# TiNbCu4 (Amm2): choice of biaxial strain in the (001) plane for a target volume per atom

For TiNbCu4 (Amm2), the biaxial strain in the (001) plane is varied until the volume per atom comes within 0.01 Å³ of 13.15 Å³. All runs use PBEsol in VASP 6.6.1. The settings that can be computed are -1, -0.5, 0, +0.5 and +1 %.

First run: 13.24 Å³ at 0 %. The last result was too high. The choice of the next setting follows from the fact that stretching a crystal usually gives it more volume. That setting is -1 %. It yields 13.13 Å³. The target lies between the results at -1 % and 0 %. The next run is at -0.5 %, between the two. It gives 13.19 Å³. The results for -1 % and -0.5 % lie on either side of 13.15 Å³. These two settings are neighbours, so nothing lies between them. Neither is close enough. -1 % comes closest, with 13.13 Å³. Interpolating in a straight line gives about -0.83 %.